The search covers 12 crystals of space group R3m, looking for a band gap of 1.84 eV with a tolerance of 0.07 eV. Each candidate is calculated separately with HSE06@PBE in GPAW 26.7.0. Geometries come from a separate, earlier relaxation with PBE+D3(BJ). The mean atomic mass of each candidate is already known and listed below.

| candidate | mean atomic mass (u) |
|---|---|
| HgPbTeSe | 154 |
| LiYPCl | 41 |
| SnPbP2 | 97 |
| In2PI | 97 |
| WO2 | 72 |
| Bi2Te2Se | 150 |
| ZnPbTeSe | 120 |
| NaAsNF | 33 |
| RbNaBr2O8 | 33 |
| CdPbTeSe | 132 |
| Mg2SbI | 74 |
| LuAgNF | 79 |

Among crystals of space group R3m, a higher mean atomic mass mostly goes with a smaller band gap, according to earlier results. The search uses this trend to pick the next candidate.

For LiYPCl, the first candidate, the result is 2.68 eV. The value is too high, which points to a higher mean atomic mass. The next candidate, Mg2SbI at 74 u, gives 0.99 eV. The value is too low, which points to a lower mean atomic mass. The next candidate, WO2 at 72 u, gives 1.83 eV. This is the crystal sought, and the search ends.